Which of the crystals of three elements has the wanted maximum zone-centre phonon frequency without LO shift

Calculations with SevenNet-0 in SevenNet are used to search 12 crystals of three elements. The target is a maximum zone-centre phonon frequency without LO shift of 133.1 cm⁻¹, with a tolerance of 30.0 cm⁻¹. One candidate is calculated at a time. We begin with known results. Earlier calculations provide the mean nearest-neighbour distance of each candidate, as listed below.

| candidate | structure | mean nearest-neighbour distance (Å) |
|---|---|---|
| Y3GaO6 | R3 | 2.12 |
| LuYSn6 | P4/mmm | 3.31 |
| Ca6ZrO8 | Fm-3m | 2.28 |
| WSiC2 | P6_3mc | 1.92 |
| In2CuAu3 | P4mm | 2.78 |
| Mg2Ni2Sn | P4/mbm | 2.57 |
| Zr6C5N | P-3m1 | 2.34 |
| HfGeO4 | C2/m | 1.85 |
| MgHfO3 | R-3 | 2.05 |
| Nd2ZnO4 | I4/mmm | 2.13 |
| GaBP2 | R3m | 2.06 |
| BePdF6 | R-3 | 1.78 |

For crystals of three elements, earlier results indicate that the mean nearest-neighbour distance and the maximum zone-centre phonon frequency without LO shift tend to move in opposite directions. This informs which candidate to try.

The search starts with Nd2ZnO4, which gives 680.6 cm⁻¹.

The value is too high. A larger mean nearest-neighbour distance is called for, so LuYSn6 comes next (3.31 Å). The result is 77.2 cm⁻¹.

Too low. We move to a smaller mean nearest-neighbour distance and select In2CuAu3, with 2.78 Å. There the value is 147.8 cm⁻¹.

For In2CuAu3, the result of 147.8 cm⁻¹ is acceptable. The search is complete.